The aim is to identify which of 16 crystals of two elements has a density of states near the Fermi level of 0.481 states/eV per atom within 0.010 states/eV per atom. Candidates are calculated one after another with PBE in GPAW. The crystal structures used here had been relaxed beforehand with PBE+D3(BJ).

The following table gives the known mean atomic mass of every candidate.

```
candidate  structure  mean atomic mass (u)
PtPb2          P-3m1                 203.2
NbS2             R3m                  52.3
VS2        CdI2 type                  38.4
PtAs2          P-3m1                 115.0
NbO2        P6_3/mmc                  41.6
TaS2       CdI2 type                  81.7
TiN           I4/mmm                  30.9
MoN           I4/mmm                  55.0
NiTe2       P6_3/mmc                 104.6
CrN           I4/mmm                  33.0
WN            I4/mmm                  98.9
PtSn2          P-3m1                 144.2
TiSe2      CdI2 type                  68.6
TaS2             R3m                  81.7
PtSb2          P-3m1                 146.2
HgS        rock salt                 116.3
```

Earlier results for crystals of two elements show that those with a higher mean atomic mass mostly have a lower density of states near the Fermi level. This is used to guide the choice of candidates. As the first candidate, NbO2 is calculated, and its density of states near the Fermi level comes out as 0.698 states/eV per atom. This result is above the target, so a crystal with a higher mean atomic mass is taken next: PtAs2, whose mean atomic mass is 115.0 u. It gives 0.411 states/eV per atom. Drawing a straight line through the last two points, the target should sit near a mean atomic mass of 97.1 u. WN is nearest among those left, with 98.9 u, and comes out at 0.405 states/eV per atom. Contrary to expectation, WN gives a value further from the target. This indicates that the mean atomic mass is not all that counts, and further candidates are considered. A lower mean atomic mass is sought in the next candidate because the last result lies below the target. This leads to TiSe2, with 68.6 u, which gives 0.309 states/eV per atom. The result for TiSe2 moved away from the target, contrary to the rule of thumb, which shows that the mean atomic mass is not the only factor. The search is continued. A lower mean atomic mass is sought in the next candidate because the last result lies below the target. This leads to NbS2, with 52.3 u, which gives 0.861 states/eV per atom. A linear estimate from the last two results places the target near a mean atomic mass of 63.5 u. The closest remaining candidate is MoN, at 55.0 u, which yields 0.476 states/eV per atom. The target is thereby met within the tolerance, and this crystal is taken as the one looked for.